**Searching among lead-doped crystals for a crystal with a chosen substitution energy**

Calculations at the PBE level in VASP are used here to find, one by one, which of 13 lead-doped crystals has a substitution energy of 3.48 eV, within 0.20 eV. Earlier calculations already provide distance to the site's neighbours for all candidates, summarised in this table.

| candidate | crystal structure | defect | mean distance to neighbours (Å) |
|---|---|---|---|
| GaInCu2O4 | P-3m1 | Pb-doped, cell of 32 atoms | 2.3408 |
| AlInP2 | R3m | Pb-doped, cell of 28 atoms | 2.6958 |
| SiSnC2 | R3m | Pb-doped, cell of 28 atoms | 2.3051 |
| LiTlPd2 | I4/mmm | Pb-doped, cell of 32 atoms | 2.8790 |
| MgAl3B8 | P6/mmm | Pb-doped, cell of 48 atoms | 2.6958 |
| Sc2InN3 | P-3m1 | Pb-doped, cell of 36 atoms | 2.4188 |
| Li2HfWO6 | R3 | Pb-doped, cell of 40 atoms | 2.3674 |
| TaWMoN3 | R3 | Pb-doped, +0.75% biaxial strain in the (0001) plane, cell of 24 atoms | 2.4643 |
| ScTaMo4 | F-43m | Pb-doped, cell of 24 atoms | 3.1870 |
| AlNiCuAg | F-43m | Pb-doped, cell of 32 atoms | 2.7515 |
| PdBi | NiAs type | Pb-doped, cell of 32 atoms | 2.8909 |
| AlGa3O6 | R3 | Pb-doped, cell of 40 atoms | 2.2768 |
| InBi | P4/nmm | Pb-doped, cell of 32 atoms | 3.4049 |

Guiding the choice is a rule from earlier results for lead-doped crystals: as distance to the site's neighbours rises, substitution energy mostly falls.

For the first candidate, Pb-doped AlInP2, the substitution energy comes out at 1.63 eV. The value lies below the target. A candidate with a smaller distance to the site's neighbours is needed. Pb-doped Li2HfWO6, at 2.3674 Å, gives 4.19 eV. Joining the last two results by a straight line gives a distance to the site's neighbours of about 2.4585 Å. Pb-doped TaWMoN3, with 2.4643 Å, is nearest among those left and yields 3.55 eV. The search is complete after three runs, since this crystal meets the target.